At which biaxial strain in its plane does the film height of Pb2SeS (single layer) reach 3.17 Å, within 0.01 Å? Calculations with CHGNet 0.3.0 in the chgnet package answer this. Runs can be made at -1.6, -0.8, 0, +0.8 and +1.6 % only.

At 0 %, the first result is 3.05 Å.

The value is below the target. The direction is not yet known, so a second run follows at −1.6 %. The result is 3.17 Å. The result lies within the tolerance. No further runs were needed.